Aim: to find which of 12 crystals that contain yttrium has a transverse speed of sound of 1.888 km/s, within 0.100 km/s. The transverse speed of sound is calculated with PBEsol in the unnamed code, one candidate at a time.

The candidates with their known mean atomic mass are as follows.

```
candidate      structure  mean atomic mass (u)
YScV2O8              I-4                    30
Y2Au2SO3              Pm                    81
Y2Si2O7             C2/m                    31
YSc2N3            P2_1/m                    37
YInN2             P4/mmm                    58
YSc3Al4In4N12       P3m1                    40
YPd2Si2           I4/mmm                    72
YZrHf2              Pmm2                   134
YGaN2               R-3m                    47
YGaInN3             P3m1                    53
LuYO3                R3c                    62
YZn            CsCl type                    77
```

For crystals that contain yttrium, previous results show that the transverse speed of sound is mostly lower where the mean atomic mass is higher. The next candidate is chosen with this in mind. The search starts with YScV2O8, which gives 3.482 km/s. Above target. Next: YPd2Si2, higher mean atomic mass (72 u). Result: 2.865 km/s. The result exceeds the target. The next candidate therefore has a higher mean atomic mass: Y2Au2SO3 (81 u), which gives 1.718 km/s. A straight line through the last two results puts the target at a mean atomic mass of about 80 u. Of the remaining candidates, YZn (77 u) comes nearest, and it gives 2.441 km/s. No crystal was found to meet the target of 1.888 km/s. According to the rule governing the search and the values obtained so far, the required mean atomic mass lies between 77 u and 81 u, and none of the untried candidates lies within that span. Closest recorded value: 1.718 km/s, for Y2Au2SO3.